The question addressed is at which strain along [0001] under uniaxial stress the density of Rh (hcp) comes to 12.106 g/cm³, within 0.004 g/cm³. It is answered with PBE calculations in VASP. Calculations can be carried out at -1, -0.5, 0, +0.5 and +1 % and at no other settings.

A first run is made at 0 % and gives 12.126 g/cm³.

The value obtained so far is too high. Since stretching a crystal usually lowers its density, +1 % was run next, and 12.081 g/cm³ was obtained.

A linear estimate from the last two runs places the target at about +0.44 %. The run is made at +0.5 %, the nearest available setting, and gives 12.104 g/cm³.

The target of 12.106 g/cm³ is thereby met within the tolerance. No further runs are needed.